**In search of the right biaxial strain in the (001) plane: the volume per atom of TiGeO4 (P-42_1m)**

Calculations with PBE, performed in VASP, are used to locate the biaxial strain in the (001) plane at which TiGeO4 (P-42_1m) has a volume per atom of 10.140 Å³, within 0.010 Å³. Calculations are available only at the following settings: -2.25, -1.5, -0.75 and 0 %.

An initial run is made at 0 %, and it gives 10.237 Å³.

It is well established that stretching a crystal usually gives it more volume. As the current result was too high, the setting -1.5 % was the sensible next choice, and it returned 10.038 Å³.

A linear estimate from the two most recent results points to roughly -0.73 %. The closest setting that can be used is -0.75 %, and it yields 10.136 Å³.

That is close enough to the target of 10.140 Å³, so the search stops after three runs.